The search covers 11 sheets that contain selenium, looking for a net spin moment per atom of 0.93 μB within 0.03 μB, and each candidate is calculated individually with PBEsol in GPAW. From earlier calculations, the mean nearest-neighbour distance of each candidate is already known:

<table>
<tr><th>candidate</th><th>mean nearest-neighbour distance (Å)</th></tr>
<tr><td>TaCrSe4</td><td>2.496</td></tr>
<tr><td>Hf3VSe7S</td><td>2.561</td></tr>
<tr><td>MnPSeS2</td><td>2.174</td></tr>
<tr><td>Ta2NbVTeSe7</td><td>2.552</td></tr>
<tr><td>TaVSe2S2</td><td>2.421</td></tr>
<tr><td>Mn2SbPSe6</td><td>2.413</td></tr>
<tr><td>Mn2P2Se5S</td><td>2.246</td></tr>
<tr><td>CrAsSe4</td><td>2.471</td></tr>
<tr><td>VW2Se2S4</td><td>2.392</td></tr>
<tr><td>Mn4TeSe3</td><td>2.370</td></tr>
<tr><td>HfVSe2S2</td><td>2.446</td></tr>
</table>

Among sheets that contain selenium, earlier results indicate that a larger mean nearest-neighbour distance usually goes with a smaller net spin moment per atom. That trend is used to guide the search.

The search begins with HfVSe2S2, for which the net spin moment per atom is 0.18 μB. The result is too low, so a crystal whose mean nearest-neighbour distance is smaller comes next. That is MnPSeS2 (2.174 Å), which gives 0.91 μB. This is the crystal we were looking for, so the search stops here.